At which biaxial strain in the (0001) plane does the minimum direct gap of ZnS (P6_3mc) reach 2.126 eV, within 0.020 eV? Calculations with LDA in SIESTA answer this. Calculations are available only at 0, +1.2, +2.4 and +3.6 %.

The search begins at 0 %, giving 2.406 eV. With the first run at an extreme setting giving too high a value, the search can continue on one side only. It continues with +2.4 %, which gives 2.133 eV. The result is within the tolerance, so the search stops here, after two runs.